**The lattice parameter a of NbC (rock salt) as a function of pressure**

At which pressure does the lattice parameter a of NbC (rock salt) come to 4.4489 Å, within 0.0010 Å? I answered this with PBEsol calculations in CP2K 2026.2. The settings are limited to 0, 1.5, 3 and 4.5 GPa, so any run has to use one of them.

My first run was at 0 GPa. It gave 4.4687 Å.

At this point the result was too high. It is known that pressure usually shortens the lattice parameters, and that told me which side to search on. The next setting was 3 GPa, with a result of 4.4550 Å.

A straight line through the last two runs reaches the target at about 4.3 GPa. The nearest setting available is 4.5 GPa, and it gave 4.4483 Å.

Since this lies within the tolerance, no further runs were needed. The search took three runs in total.